### Searching films with (11-20) faces for a wanted ionisation energy

The question: which of 13 films with (11-20) faces has an ionisation energy of 4.919 eV, within 0.100 eV? The ionisation energy is calculated with PBE in GPAW, one candidate at a time. For each candidate, earlier calculations provide the band gap. These values are collected below.

| candidate | crystal structure | film | band gap (eV) |
|---|---|---|---|
| SiGe5(11-20) | P3m1 | 4.0 Å, H-capped | 1.9 |
| Al2PN(11-20) | R3m | 8.7 Å | 0.8 |
| Sr2NF(11-20) | – | 8 Å, F at the surface | 0.6 |
| Si3GeSn2C4(11-20) | P3m1 | 3.4 Å | 0.9 |
| Li2Zn2AsP(11-20) | R3m | 8.3 Å | 1.2 |
| SnPb2TeS2(11-20) | P3m1 | 8.7 Å | 1.0 |
| GaAs(11-20) | wurtzite | 10.1 Å | 1.1 |
| SiC(11-20) | wurtzite | 9.3 Å, H-capped | 2.9 |
| BaGeF6(11-20) | R-3m | 7.5 Å | 5.7 |
| Sr2ClF3(11-20) | R3m | 8.3 Å | 5.0 |
| BaHfBiSb(11-20) | R3m | 4.4 Å | 0.8 |
| CaHfPN(11-20) | R3m | 7.0 Å | 0.9 |
| CdSnTe2(11-20) | R-3m | 4.4 Å | 0.8 |

We know something from earlier results. In films with (11-20) faces, the ionisation energy is mostly higher when the band gap is larger. The search uses this.

The first candidate is Sr2NF(11-20). Its ionisation energy comes out as 2.413 eV. The result is too low. SiGe5(11-20) has a larger band gap, namely 1.9 eV. It comes out at 4.974 eV. The target was 4.919 eV. This crystal meets it, so the search stops here.